### Which biaxial strain in the (100) plane gives ZnSnF6 (Pm) the wanted band gap

Runs with PBE in VASP were used to locate the biaxial strain in the (100) plane at which the band gap of ZnSnF6 (Pm) equals 1.89 eV to within 0.01 eV. We can run the calculations at -4.5, -3, -1.5 and 0 % and at no other setting.

At 0 %, the first calculation gives 1.71 eV. The first result, taken at the outermost setting, was under the target. The search can only move one way from there, so -1.5 % followed, giving 1.76 eV. From the last two runs, a linear estimate lands at about -5.4 %. At -4.5 %, the closest setting available, the result is 1.89 eV. The value is acceptably close to 1.89 eV, so no further runs are needed.